A crystal with a band gap of 3.286 eV, to within 0.060 eV, is to be found among 10 crystals that contain zinc. Each candidate is calculated in turn with G0W0@r2SCAN in VASP 6.6.1. Prior to these calculations, all structures were relaxed with PBEsol.

The following table gives the known mean atomic mass of each candidate.

```json
[
  {"candidate": "ZnS (wurtzite)", "mean atomic mass (u)": 49},
  {"candidate": "ZnBe3Cd2Te3Se3 (P31m)", "mean atomic mass (u)": 78},
  {"candidate": "ZnO (rock salt)", "mean atomic mass (u)": 41},
  {"candidate": "CdZnS2 (P3m1)", "mean atomic mass (u)": 60},
  {"candidate": "MgZn3Cd2S6 (P31m)", "mean atomic mass (u)": 53},
  {"candidate": "ZnCdTeSe (P3m1)", "mean atomic mass (u)": 96},
  {"candidate": "ZnHgSeS (P3m1)", "mean atomic mass (u)": 94},
  {"candidate": "Zn3Be2Se4S (I-4m2)", "mean atomic mass (u)": 56},
  {"candidate": "ZnBeTeSe (P3m1)", "mean atomic mass (u)": 70},
  {"candidate": "Zn3SeS2 (P6_3mc)", "mean atomic mass (u)": 57}
]
```

For crystals that contain zinc, earlier results indicate that the band gap mostly falls as the mean atomic mass rises. Candidates were therefore chosen on this basis.

The calculation for the first candidate, CdZnS2, yields 2.690 eV. Since the value is too low, a candidate with a lower mean atomic mass is chosen. ZnS (49 u) gives 3.764 eV. The straight line through the two latest results indicates a mean atomic mass of about 54 u. Among those left, MgZn3Cd2S6, at 53 u, is nearest. It yields 3.279 eV. MgZn3Cd2S6 gives 3.279 eV and thus meets the target of 3.286 eV, after three runs in total.